The task: find the pressure that gives H4C4NO (C2/c) a lattice parameter a of 9.0771 Å, within 0.0600 Å. We use HSE06+D3(BJ) in the unnamed code. Only the settings 0, 1.5, 3 and 4.5 GPa are available for a run, and the search stays within them.

A first run at 0 GPa returns 10.2744 Å.

So far the value is too high. We know that pressure usually shortens the lattice parameters. This points to 3 GPa as the next setting, and it yields 9.3273 Å.

We continue in the same direction to 4.5 GPa, since the last step did not go far enough. The result is 9.0857 Å.

That is close enough to the target of 9.0771 Å, and the search ends here.

The following table collects all the runs from this section in the order of calculation.

```
pressure (GPa),a (Å)
0,10.2744
3,9.3273
4.5,9.0857
```